At which biaxial strain in the (100) plane does the minimum direct gap of Sr2TaInO6 (C2/m) come to 3.78 eV, to within 0.01 eV? Calculations with PBEsol in VASP 6.6.1 are used to answer this. Calculations are available only at the following settings: 0, +1, +2 and +3 %.

The first run, at 0 %, gives 3.97 eV. At the extreme setting used first, the value was too high. This leaves only the settings on one side to be tried. The run at +1 % gives 3.88 eV. A straight line through the last two runs reaches the target at about +2.1 %. The nearest available setting is +2 %, which gives 3.78 eV. With this result inside the tolerance, the search is complete after three runs.